# Which of the crystals with the half-Heusler structure reaches the wanted maximum atomic spin moment

This section follows a search through 10 crystals with the half-Heusler structure for a maximum atomic spin moment of 6.862 μB, with a tolerance of 0.200 μB, where each candidate was calculated in turn with PBEsol in VASP. For each candidate, the volume per atom is already known from previous calculations and is shown below.

```
candidate  volume per atom (Å³)
LiTbSn                     23.3
DyPtBi                     24.7
ErNiBi                     21.7
LiTbPb                     24.2
VWSi                       16.7
MnInCo                     17.4
GdNiBi                     22.1
TmNiBi                     21.8
MnPdSb                     19.1
MnGaPt                     17.1
```

For crystals with the half-Heusler structure, previous results indicate that the maximum atomic spin moment is mostly larger when the volume per atom is larger, and the search made use of this.

Starting with MnGaPt, the calculation yields 3.624 μB.

Being too low, the result leads to GdNiBi, a candidate with a larger volume per atom of 22.1 Å³. Its calculation gives 6.806 μB.

This is the crystal that was sought, and the search ends here.